At what strain along [11-20] under uniaxial stress does the minimum direct gap of Si3N4 (P31c) come to 6.222 eV, within 0.004 eV? This is settled by calculations with HSE06@PBE in GPAW. Before these calculations, the structures were relaxed with PBE. Runs could be performed at -2.4, -1.6, -0.8 and 0 % and at no other settings.

At 0 %, the first run yields 6.164 eV.

The value from the first run, made at an extreme setting, lies below the target. With the search thus confined to one side, -1.6 % follows and gives 6.224 eV. This is close enough to the target, and two runs suffice.